For ZnS (R3m) we ask which pressure gives a density of 4.41 g/cm³ within 0.02 g/cm³. The answer comes from a series of PET-MAD-S 1.6 calculations carried out in UPET. We can only run the calculation at the following settings: 0, 3, 6 and 9 GPa.

Our first calculation is at 0 GPa. It gives 4.13 g/cm³.

So far the result is too low. We know that pressure raises the density, and this tells us which side to move to. The next setting is 3 GPa, and it gives 4.28 g/cm³.

A straight line through the last two runs reaches the target at about 5.6 GPa. The nearest setting available is 6 GPa, and it gives 4.42 g/cm³.

This is close enough to 4.41 g/cm³, so the search is complete after three runs.